This search covers 9 films that contain indium. The target work function is 4.69 eV, within 0.02 eV. Candidates are calculated one after the other with LDA in the unnamed code.

Earlier calculations give the mean nearest-neighbour distance of each candidate. The table lists them.

| candidate | crystal structure | film | mean nearest-neighbour distance (Å) |
|---|---|---|---|
| GaIn3Te4(100) | I-42m | 16.4 Å | 2.8324 |
| GaInSbAs(11-20) | R3m | 6.4 Å | 2.5438 |
| Al2InBSb4(11-20) | R3m | 6.3 Å | 2.4518 |
| Al3In2(111) | – | 12 Å, In at the surface | 2.8351 |
| Al3GaIn2As6(100) | C2/m | 20.4 Å | 2.5965 |
| Mg2Al3In(11-20) | – | 9 Å, In at the surface | 2.8322 |
| InMo3Se3(0001) | P6_3/m | 6.7 Å | 2.6127 |
| Ti2InAg(110) | P4mm | 9.3 Å | 2.6710 |
| In3Sb2N(110) | – | 14 Å, N at the surface | 2.4916 |

Earlier results for films that contain indium show a trend. Those with a larger mean nearest-neighbour distance mostly have a smaller work function. This guides the choice of candidates. The search starts with In3Sb2N(110). Result: 4.82 eV. Above the target. Next candidate: GaInSbAs(11-20), with a larger mean nearest-neighbour distance of 2.5438 Å. Result: 4.96 eV. The result for GaInSbAs(11-20) moved away from the target. This goes against the rule of thumb. So the mean nearest-neighbour distance is not all that counts. The search goes on. We need to come down, so we try Ti2InAg(110), whose mean nearest-neighbour distance of 2.6710 Å is larger. The calculation gives 4.36 eV. A linear estimate places the target near a mean nearest-neighbour distance of 2.6010 Å. The next candidate is Al3GaIn2As6(100) (2.5965 Å), the closest of those remaining, with a result of 4.68 eV. The result is within the tolerance. This crystal is the answer. The search took four runs.